At which pressure does the lattice parameter b of Al3Ga3AsP5 (P1) reach 6.8095 Å, to within 0.0030 Å? Calculations with GFN1-xTB in tblite are used to find out. Calculations can be run only at the following settings: 0, 0.5, 1, 1.5 and 2 GPa.

Starting at 2 GPa, we obtain 6.7890 Å. The current value is too low. It is known that pressure usually shortens the lattice parameters, so the appropriate next step is 1 GPa, for which the value is 6.8190 Å.

Drawing a straight line through the last two results, we expect the target at about 1.32 GPa. The nearest setting we can use is 1.5 GPa. It gives 6.8035 Å. No available setting meets the tolerance. The neighbouring settings 1 GPa and 1.5 GPa give results on either side of 6.8095 Å, and the closest is 1.5 GPa, at 6.8035 Å. Interpolating linearly between them, the target would be reached at roughly 1.31 GPa.